# Searching crystals of space group Imm2 for a target mean nearest-neighbour distance

In this example we had 15 crystals of space group Imm2 and wanted to find one with a mean nearest-neighbour distance of 2.70 Å, within 0.03 Å. We calculated the mean nearest-neighbour distance with PBEsol in VASP 6.6.1, one candidate at a time. The mean atomic mass of each candidate was known beforehand and is listed below.

```
candidate      mean atomic mass (u)
Si2GeSnS8                        42
FeNiRuSi6                        43
Hf2SeS                          117
Si4GeC                           33
HfTiCrN3                         53
Pd3Ru                           105
KYCrO3                           38
CdHgPb6Te6Se2                   155
ZrHfGa2P4F2                      57
ZrHfMoN3                         68
Mn3FeNiPd3                       75
Zn2CoO3                          40
HfTa2W2C5                        97
Nb5V2C3N4                        47
La2GaPt2As                      135
```

We used a trend seen in earlier results for crystals of space group Imm2: those with a higher mean atomic mass mostly had a larger mean nearest-neighbour distance. This guided which candidate we picked.

As the first candidate we took CdHgPb6Te6Se2. The result was 2.91 Å. This was too high, so next we chose a crystal with a lower mean atomic mass: Hf2SeS, whose mean atomic mass is 117 u. It gave 2.62 Å. A straight line through the last two results gave about 127 u for the mean atomic mass we needed. The closest candidate still available was La2GaPt2As, at 135 u, and it gave 2.71 Å. The value lay within the tolerance, so this crystal was the one, and the search was complete after three runs.